# The mean nearest-neighbour distance of crystals of space group I4/mmm that contain chlorine: a search for a target value

Among 9 crystals of space group I4/mmm that contain chlorine, we look for a mean nearest-neighbour distance of 2.752 Å. Anything within 0.030 Å will do. The mean nearest-neighbour distance comes from r2SCAN+D3(BJ) calculations in VASP, done for one candidate after another. The table below lists the mean atomic mass of each candidate. These values are already known.

| candidate | mean atomic mass (u) |
|---|---|
| AuCl | 116.2 |
| Ca3Cu2Cl2O4 | 34.7 |
| Na2La2NCl5 | 51.5 |
| HgCl | 118.0 |
| Na2La2BiCl5 | 71.0 |
| Zn3Cu2Cl2O4 | 41.6 |
| Mg3Cu2Cl2O4 | 30.4 |
| Na2La2AsCl5 | 57.6 |
| Na2La2SbCl5 | 62.3 |

We can use a trend seen in crystals of space group I4/mmm that contain chlorine. Those with a higher mean atomic mass mostly have a larger mean nearest-neighbour distance.

1. The first candidate is Na2La2SbCl5. Its mean nearest-neighbour distance comes out at 2.882 Å.
2. Above the target, so the next candidate should have a lower mean atomic mass. Na2La2NCl5, at 51.5 u, gives 2.741 Å.

This crystal meets the target, 2.752 Å, and we stop after two runs.